**Selecting from crystals that contain zinc by longitudinal speed of sound**

Which of the 11 crystals that contain zinc has a longitudinal speed of sound of 7.8 km/s, within 0.1 km/s? We calculate the longitudinal speed of sound of one candidate after another with rigid-ion Morse in LAMMPS. The mean atomic mass is already known for every candidate and is listed below:

| candidate | mean atomic mass (u) |
|---|---|
| Mg3ZnSn2O8 (Pm) | 36.0 |
| CaZr2ZnO6 (P4/mmm) | 38.4 |
| TiZn2Ni2SiO8 (Imm2) | 32.3 |
| Mg4ZnO5 (I4/m) | 24.3 |
| CaZn3O4 (Pm-3m) | 37.5 |
| MgZnO2 (P3m1) | 30.4 |
| Mg3ZnGe2O8 (R-3m) | 29.4 |
| Mg4ZnO5 (I4/mmm) | 24.3 |
| Mg3Zn4O7 (R3m) | 31.9 |
| Mg4ZnO5 (C2/m) | 24.3 |
| ZnO (P6_3mc) | 40.7 |

Since earlier results for crystals that contain zinc show that a higher mean atomic mass mostly comes with a lower longitudinal speed of sound, we choose the next candidate with this in mind.

1. For the first candidate, TiZn2Ni2SiO8, the calculation gives 7.4 km/s.
2. Since the result is below the target, we turn to a crystal with a lower mean atomic mass, namely MgZnO2 (30.4 u). It gives 6.5 km/s.
3. Contrary to the rule of thumb, MgZnO2 takes us further from the target. The mean atomic mass evidently does not decide everything, and we go on from here. Since the result is below the target, we turn to a crystal with a lower mean atomic mass, namely Mg4ZnO5 (I4/m) (24.3 u). It gives 8.5 km/s.
4. That is too high, so the next candidate should have a higher mean atomic mass: Mg3ZnGe2O8, with 29.4 u, which gives 7.8 km/s.

This crystal satisfies the target of 7.8 km/s, which ends the search.